# MgZnW2O8 (P2): the strain along [001] under uniaxial stress for a given uniaxial stress

Wanted is the strain along [001] under uniaxial stress at which the uniaxial stress of MgZnW2O8 (P2) comes to 1.159 GPa, give or take 0.200 GPa. The answer comes from calculations with PET-OMAD-S in UPET 0.3.1. Results can be obtained at -1, -0.5, +0.5 and +1 % only.

The first run is at +1 % and gives 2.000 GPa. So far the value is too high. It is known that more stretching needs more tensile stress. This points to +0.5 % as the next setting. The result is 1.025 GPa. This is within the tolerance of the target. The search ends with two runs in total.